### A crystal with the wanted volume per atom among crystals that contain germanium

Target: a volume per atom of 25.412 Å³, within 0.600 Å³, among 12 crystals that contain germanium. Each candidate is calculated separately with r2SCAN in VASP. For reference, the mean atomic mass of each candidate, known beforehand:

```
candidate,structure,mean atomic mass (u)
Si4GeC,P3m1,32.83
TiGe4SnO12,C2,36.06
Si3Ge,Cm,39.22
Si14GeSn,P-4m2,36.53
Ge3SnTe2Se2,Pmmm,93.72
Si3Ge2Sn3,P1,73.21
CsKGeH6O6,R3,23.11
Si5GePb2,Cmm2,78.43
KBaGeO3F,P-6m2,45.15
Si3GeC6,Cm,22.90
Ge7Pb,Amm2,89.45
ZrSi3Ge2N8,Pm,30.91
```

Past results on crystals that contain germanium point one way. A higher mean atomic mass usually comes with a larger volume per atom, and that helps decide what to try. CsKGeH6O6 goes first and comes out at 11.102 Å³. That's too low, so next is a crystal with a higher mean atomic mass: Ge7Pb, at 89.45 u. It gives 25.077 Å³. This result fits, so this crystal is the answer and the search ends.